The density as a selection criterion for crystals of four elements

Which of 13 crystals of four elements has a density of 6.853 g/cm³, within 0.100 g/cm³? The density is calculated for one candidate at a time with SevenNet-0 in SevenNet 0.13.0.

For every candidate, the mean atomic mass is known in advance:

| candidate | structure | mean atomic mass (u) |
|---|---|---|
| Ba3Zr2TaO9 | P4/mmm | 61.3 |
| Zn2AlCuTe4 | I-42m | 91.5 |
| ZrSiGe2O6 | P4/mmm | 36.1 |
| Ba2CaMoO6 | Fm-3m | 50.7 |
| MgCd2NiO4 | P3m1 | 46.5 |
| Na2MgGeO4 | C2/m | 25.9 |
| Ba2ZrTiO6 | P4mm | 51.0 |
| Al6SbAs2P3 | C2 | 43.9 |
| ZnCu2PbS4 | I-42m | 66.0 |
| TaNbW2Mo2 | Amm2 | 138.9 |
| Y2ScClO4 | P4/mmm | 40.3 |
| Ti2Nb3C2N3 | Amm2 | 44.0 |
| SrLi2Nb2O7 | I4/mmm | 33.3 |

A guide for the search comes from earlier results for crystals of four elements. Within this group, a higher mean atomic mass mostly goes with a higher density.

The first candidate is MgCd2NiO4, with a density of 5.298 g/cm³.

Because the last result falls short of the target, Ba3Zr2TaO9 is taken next for its higher mean atomic mass of 61.3 u. Its result is 6.784 g/cm³.

This value satisfies the tolerance, and the search among the crystals stops with this one.